My goal was a mean nearest-neighbour distance of 1.947 Å for Nb2O5 (Pmm2), within 0.001 Å, by adjusting the biaxial strain in the (010) plane. I did the calculations in UPET 0.3.1 at the PET-OMat-S level. The settings available to me are -1.6, -0.8, 0, +0.8 and +1.6 %, and nothing in between.

Starting at +0.8 %, I got a value of 1.944 Å.

The value so far was too low. Since stretching a crystal usually moves its atoms apart, I knew which side to go to, and the next run at +1.6 % gave 1.947 Å.

This is close enough to 1.947 Å, and the search ended with that run.